Using UPET 0.3.1 with PET-OMAD-S, a series of runs is made to locate the biaxial strain in the (001) plane at which the density of Sc2Ga3InN6 (Pm) matches 6.334 g/cm³ to within 0.010 g/cm³. Only the settings -1, 0, +1 and +2 % are available for these runs.

The search begins at 0 %, where the value is 6.526 g/cm³. It is known that stretching a crystal usually lowers its density. With the present value too high, the search therefore moves to +1 %, which returns 6.428 g/cm³. On a linear estimate from the two most recent runs, the target lies near +2.0 %. A run at +2 %, the nearest available setting, gives 6.333 g/cm³. The target is reached to within tolerance, and the search ends.